The target is a mean nearest-neighbour distance of 3.3876 Å for Pb (bcc), within 0.0300 Å. The corresponding share of Pb replaced by Ag is located by a sequence of PBEsol calculations in VASP 6.6.1. The available runs are restricted to 0, 25, 50, 75 and 100 %, and no intermediate settings can be computed.

Starting at 25 %, the calculation returns 3.2579 Å. This is too low, and a single run does not show in which direction to move. A second run is therefore made at 50 %, giving 3.0975 Å. A straight line through the last two runs reaches the target at about 5 %. The nearest available setting, 0 %, gives 3.3901 Å. This value meets the target of 3.3876 Å within the tolerance, and no further run is needed.